## Adjusting strain along a shortest lattice vector under uniaxial stress to obtain a given mean nearest-neighbour distance for VSnSe4 (single layer)

The aim is to find, by calculation with PBEsol in GPAW, the strain along a shortest lattice vector under uniaxial stress for which the mean nearest-neighbour distance of VSnSe4 (single layer) equals 2.5258 Å within 0.0006 Å. Calculations are available at -2, -1, 0, +1 and +2 % and at no other settings.

The search opens with a run at 0 %, which gives 2.5207 Å. With the current result too low, the next step follows from the fact that stretching a crystal usually moves its atoms apart. That step is +1 %, and its value is 2.5239 Å. A linear estimate from the last two results puts the target near +1.6 %. The closest setting that can be used is +2 %, where the result is 2.5259 Å. The target of 2.5258 Å is thereby met within the tolerance, after three runs in all.